## A search among crystals that contain oxygen for a given minimum direct gap

This search goes through 13 crystals that contain oxygen to find one with a minimum direct gap of 10.678 eV within 0.300 eV. The calculations use GLLB-SC in GPAW 26.7.0, one crystal at a time. Before these calculations, all structures were relaxed with PBEsol.

Each candidate's mean atomic mass, which is known beforehand, is given below.

```
candidate,mean atomic mass (u)
HfSiO4 (I4_1/amd),45.10
Na2HgO2 (I4/mmm),55.71
HfSn3O8 (Pmmm),55.22
BaHfAl2O6 (R32),46.58
ScNbO4 (P-4m2),33.64
W3MoO12 (I4mm),52.47
Al2O3 (R-3),20.39
TaNO (C2/m),70.32
ZnCdSnO4 (Imma),51.50
CO2 (P4_32_12),14.67
Ga2O3 (R-3),37.49
LiNbO3 (R-3),29.57
Li4GeO4 (Cmcm),18.27
```

Among crystals that contain oxygen, a higher mean atomic mass has mostly gone together with a smaller minimum direct gap in earlier results. The search uses this as a guide.

1. We start with BaHfAl2O6, which gives 5.782 eV.
2. The result lies below the target. We therefore move to a lower mean atomic mass and calculate Li4GeO4 (18.27 u), which yields 7.460 eV.
3. This is too low, so a crystal with a lower mean atomic mass is next: CO2, whose mean atomic mass is 14.67 u. It gives 10.605 eV.

It matches the target of 10.678 eV within the tolerance, and the search stops after three runs.